Finding the biaxial strain in the (10-10) plane that gives Ga2CS (P3m1) a target volume per atom

We want the volume per atom of Ga2CS (P3m1) to come to 16.6 Å³, give or take 0.1 Å³, and we look for the biaxial strain in the (10-10) plane that does this. Each run is a PET-MAD-S 1.6 calculation in UPET. The available settings are 0, +1.2, +2.4 and +3.6 %, and no others can be used for a run.

The first run, at +3.6 %, gives 17.0 Å³. The value so far is too high. Since stretching a crystal usually gives it more volume, the next run uses +2.4 %, which gives 16.6 Å³. Since this lies within the tolerance, we stop here.